Which of 12 crystals that contain gallium comes to a volume per atom of 10.77 Å³, within 0.70 Å³, was determined through successive r2SCAN calculations in the unnamed code, one candidate per run. The table below gives the known mean atomic mass of every candidate.

| candidate | mean atomic mass (u) |
|---|---|
| Ga2SbP (Ima2) | 73.0 |
| Ga2CuAgTe2SeS (P1) | 84.6 |
| GaIn2B5N8 (Pm) | 29.1 |
| Lu6AlGaO12 (R-3) | 66.9 |
| AlGa3PN3 (Cm) | 38.6 |
| GaAgPtRu (F-43m) | 118.4 |
| SrAl2GaSi (P-3m1) | 47.9 |
| ScGaIn2O6 (P-6m2) | 44.0 |
| Sr4AlGa3Ge4 (P-6m2) | 73.1 |
| Al2Ga3Sb5 (Imm2) | 87.2 |
| TaGaO4 (C2/m) | 52.4 |
| Ga2In2Sb3P (Cmm2) | 95.7 |

For crystals that contain gallium, earlier calculations indicate that the volume per atom is mostly larger where the mean atomic mass is higher. The search made use of this. Starting with SrAl2GaSi, the calculation gives a volume per atom of 23.23 Å³. Too high a value calls for a lower mean atomic mass, so AlGa3PN3, with 38.6 u, follows and gives 13.11 Å³. A straight line through the last two results puts the target at a mean atomic mass of about 36.4 u. Of the remaining candidates, GaIn2B5N8 comes closest with 29.1 u, and it gives 9.27 Å³. The search ended without a match. Taken together, the results and the rule that guided the search place the sought crystal at a mean atomic mass between 29.1 u and 38.6 u, yet none of the remaining candidates falls within that interval. The closest value obtained was that of GaIn2B5N8, at 9.27 Å³.